Si2GeN4 (P2_1/m): finding the right biaxial strain in the (001) plane for a target effective hole mass

So for Si2GeN4 (P2_1/m), we're looking for the biaxial strain in the (001) plane where the effective hole mass comes out at 1.087 mₑ, within 0.005 mₑ. The runs are LDA, done in Quantum ESPRESSO. Runs are possible at -1, 0, +1 and +2 %. That's the full list.

We start at 0 %. That gives 1.126 mₑ. We're above the target. Which way to move? One run can't say. So we try +1 %, and get 1.084 mₑ. This one is within the tolerance. So we are finished. It took two runs. If we interpolate between the runs, we'd hit exactly 1.087 mₑ at about +0.93 %.